# Finding the share of Si replaced by Ge that gives Si (diamond) a desired mean nearest-neighbour distance

We want to find the share of Si replaced by Ge at which Si (diamond) has a mean nearest-neighbour distance of 2.5008 Å, to within 0.0070 Å, using PET-OMat-S calculations in UPET 0.3.1. Calculations are available only at the following settings: 0, 12.5, 50, 75 and 100 %.

The search opens with a run at 12.5 %, which gives 2.3760 Å. The value is too low, and the direction to move is not yet known, so a second run follows at 50 %. It yields 2.4248 Å. Continuing in the same direction to 100 % gives 2.4977 Å, as the previous step had not gone far enough. This is within the tolerance, so the search ends here after three runs.